Among 11 films that contain cadmium, we seek one whose minimum direct gap is 3.3 eV, within 0.1 eV. Calculations with PBEsol in VASP check the candidates one at a time.

For each candidate, the mean nearest-neighbour distance comes from earlier calculations. They are listed here.

| candidate | crystal structure | film | mean nearest-neighbour distance (Å) |
|---|---|---|---|
| MgCdSe2(110) | I-42d | 17.0 Å | 2.563 |
| CdPb3Te4(100) | C2/m | 7.3 Å | 3.008 |
| ZnCd4Te4Se(11-20) | R3m | 8.9 Å | 2.669 |
| V2CdO6(010) | C2/m | 7.2 Å | 1.740 |
| SrCd2SbP(11-20) | P3m1 | 4.5 Å | 2.721 |
| Cd3Te2S(10-10) | – | 12 Å, S at the surface | 2.639 |
| CdSe2O5(001) | C2/c | 5.2 Å | 1.770 |
| MgZn3CdSe5(11-20) | R3m | 8.2 Å | 2.431 |
| ZnCd3Se2S2(11-20) | R3m | 6.2 Å | 2.450 |
| CdBiS2Cl(001) | Pnma | 12.5 Å | 2.559 |
| Zn4CdSe5(11-20) | R3m | 4.0 Å | 2.389 |

Among films that contain cadmium, a larger mean nearest-neighbour distance mostly goes with a smaller minimum direct gap, according to earlier results. The search uses this to pick the next candidate. First up is Cd3Te2S(10-10), with a minimum direct gap of 1.0 eV. That falls short. Next is CdSe2O5(001), whose mean nearest-neighbour distance is smaller at 1.770 Å. The calculation yields 3.3 eV. The result is within the tolerance of the target value. This crystal is the answer.